## Crystals that contain nickel: screening by density

Search among 11 crystals that contain nickel for one with a density of 6.02 g/cm³, with a tolerance of 0.20 g/cm³. The density of each candidate is calculated in turn, with PET-OMat-S in UPET 0.3.1.

The mean atomic mass of each candidate is already known and is listed below.

```
candidate      structure  mean atomic mass (u)
NiPt             WC type                   127
V2NiMoSi2            R3m                    52
NiRuMo6             Pm-3                    92
CoNiMoSi3            R3m                    50
Cr2Fe2Ni            Fmm2                    55
TaNiN2             P-6m2                    67
FeNi3               Pmmn                    58
Ni2PtIrSi2Ge2         Pm                    88
AlCoNi              I4mm                    48
Al4NiCu3          P4/mmm                    45
MnAlNiIr            Pmmm                    83
```

Previous data on crystals that contain nickel link a higher mean atomic mass to a higher density in most cases, and that steers which candidate comes next.

Ni2PtIrSi2Ge2 is calculated first and gives 10.24 g/cm³.

The result lies above the target, so the search moves to a lower mean atomic mass. V2NiMoSi2, at 52 u, gives 6.15 g/cm³.

Found it. This crystal meets the tolerance after two runs.